For AlCuPt (I4mm), the pressure is varied until the mean nearest-neighbour distance is within 0.0020 Å of 2.5490 Å. The runs use PET-OMat-S in UPET. Results can be obtained for 0, 3, 6 and 9 GPa, and for no setting in between or beyond.

The first run, at 0 GPa, gives 2.5835 Å.

So far the result is too high. It is known that pressure usually brings the atoms closer together. This points to 3 GPa as the next setting, and it gives 2.5656 Å.

A linear estimate based on the last two runs gives roughly 5.8 GPa. The next run uses 6 GPa, nearest to that, and yields 2.5493 Å.

This run is within the tolerance. No further settings are tried.